## Matching a wanted minimum direct gap among crystals of space group Pmm2

I had 11 crystals of space group Pmm2 and wanted one with a minimum direct gap of 0.83 eV, give or take 0.10 eV. Using PBEsol in VASP 6.6.1, I calculated the minimum direct gap for one candidate after another. The table below lists the formation energy for every candidate, taken from earlier calculations.

<table>
<tr><th>candidate</th><th>formation energy (eV/atom)</th></tr>
<tr><td>NaYZr2O6</td><td>-3.197</td></tr>
<tr><td>Al5InSb2As4</td><td>-0.268</td></tr>
<tr><td>ZrPbBi2O6</td><td>-1.720</td></tr>
<tr><td>Ca2HfSnO6</td><td>-2.815</td></tr>
<tr><td>Al2GaBP4</td><td>-0.322</td></tr>
<tr><td>Al2In2Sb3As</td><td>-0.115</td></tr>
<tr><td>MgGa2GeN4</td><td>-0.592</td></tr>
<tr><td>Sc3Al2GaN6</td><td>-1.450</td></tr>
<tr><td>Ti2GaTlS6</td><td>-0.772</td></tr>
<tr><td>AlGa5As4P2</td><td>-0.354</td></tr>
<tr><td>BaZr2SnO6</td><td>-2.960</td></tr>
</table>

In earlier results for crystals of space group Pmm2, a higher formation energy is mostly paired with a smaller minimum direct gap. I used that pattern to decide which candidate to try. I started with ZrPbBi2O6, which gives 1.02 eV. The value is too high, so the next candidate has a higher formation energy: Sc3Al2GaN6, at -1.450 eV/atom, giving 0.84 eV. This is the crystal I was looking for, and the search ends after two runs.